**The share of Sb replaced by Bi that gives VFeSb (half-Heusler) a chosen lattice parameter a**

The question here is at which share of Sb replaced by Bi the lattice parameter a of VFeSb (half-Heusler) reaches 5.822 Å, within 0.007 Å. It is answered with r2SCAN calculations in VASP 6.6.1. Calculations for this entry are available only at 0, 25, 50, 75 and 100 %.

The first run, at 75 %, gives 5.859 Å. The result is above what is sought. To learn which way the setting should change, a second calculation is done at 100 %, which gives 5.894 Å. By a linear estimate from the last two runs, the target should lie near 49 %. Using the closest available setting, 50 %, gives 5.823 Å. This meets the target of 5.822 Å within the tolerance, and the search is complete.